This section searches 9 crystals of space group P3m1 that contain selenium for one whose maximum zone-centre phonon frequency without LO shift is 160.17 cm⁻¹, within 6.00 cm⁻¹. Each candidate is calculated separately with PET-OMat-S in UPET. The table below lists the bulk modulus of each candidate as obtained in earlier calculations.

```
candidate    bulk modulus (GPa)
Hg3TeSe2                     37
Zn4Be4SeS7                   75
Mg3Hg3SeS5                   51
ZnCdHgSe3                    46
Mg8Te3SeS4                   43
MgZn5Te3Se3                  45
Mn5HgTe4Se2                  35
Mg2Cd4SeS5                   52
Cd4Hg2SeS5                   50
```

In selecting candidates, use was made of the observation that crystals of space group P3m1 that contain selenium with a higher bulk modulus mostly have a higher maximum zone-centre phonon frequency without LO shift, according to earlier results. The first calculation, for Cd4Hg2SeS5, yields a maximum zone-centre phonon frequency without LO shift of 277.58 cm⁻¹. To lower the result, a candidate with a lower bulk modulus is selected: Hg3TeSe2 (37 GPa), giving 157.53 cm⁻¹. As the result lies within the tolerance, the search ended with this crystal.